## Finding the biaxial strain in the (0001) plane that gives AlCuO2 (P6_3/mmc) a chosen volume per atom

We want to know at which biaxial strain in the (0001) plane the volume per atom of AlCuO2 (P6_3/mmc) reaches 10.06 Å³, within 0.03 Å³. We answer this with CHGNet 0.3.0 calculations in the chgnet package. Runs are available at -2, -1, 0, +1 and +2 % and at no other settings.

The search opens with a run at 0 %, which gives 10.21 Å³. The value obtained so far is too high. Since stretching a crystal usually gives it more volume, the next run uses -2 %, which gives 9.89 Å³. Drawing a straight line through the last two points puts the target near -0.9 %. We run the closest available setting, -1 %, and obtain 10.05 Å³. That is within the tolerance, and the search stops here, after three runs in total.